Finding a wanted bulk modulus among elemental crystals

Using GFN1-xTB in tblite, I calculate the bulk modulus of one candidate at a time until one of 11 elemental crystals reaches 151.0 GPa, within 6.0 GPa. Earlier calculations give the volume per atom of each candidate, listed in the table below.

| candidate | structure | volume per atom (Å³) |
|---|---|---|
| Sn | P6_3/mmc | 34.5 |
| Ag | hcp | 18.9 |
| Rh | fcc | 14.3 |
| Ir | fcc | 15.2 |
| Ru | hcp | 14.1 |
| Ge | R-3 | 22.4 |
| Ge | Ia-3 | 22.6 |
| Pd | fcc | 15.8 |
| W | bcc | 17.1 |
| Nb | bcc | 19.1 |
| Ti | hcp | 18.3 |

Within elemental crystals, the earlier data show that a larger volume per atom usually means a lower bulk modulus. This guides which crystal I look at next.

1. My first calculation is for Ge (Ia-3), and it gives 63.0 GPa.
2. The value falls short of the target, so I move to Pd, whose volume per atom of 15.8 Å³ is smaller. The calculation gives 149.7 GPa.

This crystal meets the requirement, so no further candidates need to be checked.